### Screening crystals that contain antimony for a chosen maximum zone-centre phonon frequency without LO shift

Among 15 crystals that contain antimony, one with a maximum zone-centre phonon frequency without LO shift of 122.9 cm⁻¹, within 20.0 cm⁻¹, is sought. Candidates are calculated one at a time with PBE in VASP 6.6.1.

Known values of volume per atom from earlier calculations:

| candidate | volume per atom (Å³) |
|---|---|
| Al4InSb5 (R3m) | 31.407 |
| GaAlSb2 (P-4m2) | 30.133 |
| LuSbO4 (P2_12_12) | 12.902 |
| KSbN2O8 (R-3) | 12.366 |
| SbF3 (ReO3 type) | 21.565 |
| GaAlSb2 (C2/m) | 23.877 |
| In2SbP (P3m1) | 31.288 |
| AlNi2Sb (P4mm) | 15.010 |
| K2Pb2SbP (P3m1) | 36.122 |
| SnSb7 (R3m) | 31.620 |
| BaSb2O6 (P-31m) | 16.425 |
| CdSnSbN (P3m1) | 25.664 |
| Ga4SbAsP2 (Pm) | 23.794 |
| NaSbSeS (R3m) | 24.830 |
| Ga2SbAs (R3m) | 26.879 |

In earlier results for crystals that contain antimony, volume per atom and maximum zone-centre phonon frequency without LO shift mostly move in opposite directions, a larger volume per atom coming with lower values of maximum zone-centre phonon frequency without LO shift. The next candidate is chosen accordingly.

1. For Ga4SbAsP2, the first candidate, the maximum zone-centre phonon frequency without LO shift is 335.1 cm⁻¹.
2. This is more than the target, which points toward a larger volume per atom. GaAlSb2 (P-4m2), with 30.133 Å³, gives 315.7 cm⁻¹.
3. This is above the target. A candidate with a larger volume per atom should help, and SnSb7 has one, at 31.620 Å³. Its result is 142.7 cm⁻¹.

The search therefore ends here with the crystal sought.